Which of 12 crystals of space group Cmcm that contain fluorine has a volume per atom of 21.76 Å³, within 0.30 Å³? We calculate the volume per atom with PBE+U in VASP 6.6.1, one candidate at a time. Already known for each candidate is the mean atomic mass, listed here:

| candidate | mean atomic mass (u) |
|---|---|
| Rb2VOF4 | 39.2 |
| CrTlSnF7 | 50.8 |
| CsKMnF6 | 37.9 |
| BaSr2MnF10 | 39.8 |
| VReO3F2 | 46.2 |
| ZrFeAgF7 | 38.8 |
| VCrO3F | 28.3 |
| GaNiF5 | 31.9 |
| VTl3F8 | 68.0 |
| InNiF5 | 38.4 |
| RbHfFeF7 | 45.3 |
| RbTiCoF7 | 32.5 |

In crystals of space group Cmcm that contain fluorine, a higher mean atomic mass usually comes with a larger volume per atom, according to earlier results. The search relies on this.

We start with Rb2VOF4. Its volume per atom comes out as 19.22 Å³. The result stays under the target. The next candidate, VReO3F2, has a higher mean atomic mass (46.2 u) and gives 13.44 Å³. For VReO3F2, the value moves the wrong way. The mean atomic mass alone does not settle the outcome. Since the value is too low, we choose VTl3F8, whose mean atomic mass is higher at 68.0 u. Its result is 21.59 Å³. After three runs, VTl3F8 gives 21.59 Å³ and meets the target of 21.76 Å³.